**Finding the biaxial strain in the (0001) plane that gives MgZnTe2 (P3m1) a chosen minimum direct gap**

At which biaxial strain in the (0001) plane does the minimum direct gap of MgZnTe2 (P3m1) come to 1.04 eV, within 0.01 eV? This is answered with calculations using PBE in VASP 6.6.1. At settings other than -1, 0, +1 and +2 %, no runs could be done.

The search begins at 0 %, and the result there is 1.22 eV. The value is too high. Since a single run does not show the direction, a second run follows at -1 %, giving 1.27 eV. The last step led away from the target. Switching to the other side at +2 % gives 1.04 eV. This meets the target within the tolerance, which ended the search.